Runs with PBE+D3(BJ) in GPAW 26.7.0 are used to pin down the number of layers at which the band gap of MoSeS (P6_3mc) equals 1.7 eV, to within 0.1 eV. For reference, the available settings are 1, 2, 3 and 4 layers, and no others.

A first calculation at 4 layers comes out at 0.0 eV. As the opening run used the end-most setting and the result was too low, the search can only go one way from here. 3 layers gave 0.2 eV.

That step helped but fell short, and the next run goes on to 1 layer. Result: 1.7 eV. Inside the tolerance, so no further runs are needed. Three runs in all.